The task is to find which of 12 crystals of space group P4mm has a mean nearest-neighbour distance of 2.8582 Å, within 0.0300 Å. The mean nearest-neighbour distance is calculated for one candidate at a time, with r2SCAN in VASP. The mean atomic mass needs no calculation here. The known values are listed below.

| candidate | mean atomic mass (u) |
|---|---|
| GaAgTeSe | 96 |
| Co2Pd2IrSi5 | 66 |
| Y3GaIn2N6 | 54 |
| IrRuSiGe | 99 |
| TiNbCu2 | 67 |
| TiPtRuW | 132 |
| TiCo3Ru3Mo | 78 |
| In4Ni3Sn | 94 |
| YScAl2N4 | 30 |
| WTeO6 | 51 |
| ZrHf2MoN4 | 75 |
| BaHfSnPbO6 | 74 |

Earlier results cover crystals of space group P4mm. In them, a larger mean nearest-neighbour distance usually accompanies a higher mean atomic mass. That trend guides which candidate comes next. First candidate: Co2Pd2IrSi5. The calculation gives 2.4682 Å. This lies below the target. The search moves to a higher mean atomic mass. The candidate is GaAgTeSe (96 u), and it gives 2.8515 Å. That is the crystal looked for. No further candidates are needed.